The question for MgSiO3 (R3c) is at which biaxial strain in the (0001) plane its strain normal to the plane reaches −0.7 %, within 0.1 %. We answer it with PBE calculations in GPAW 26.7.0. The setup allows runs at -2.4, -1.2, +1.2 and +2.4 % only, and nothing in between.

A first run at +2.4 % yields −1.3 %. Our current value was too low. Physics helps here: a crystal that is stretched in a plane usually gets thinner across it. That fixes the side of the next setting, +1.2 %, and the run there gave −0.7 %. That meets the target of −0.7 % within the tolerance, which ends the search after two runs.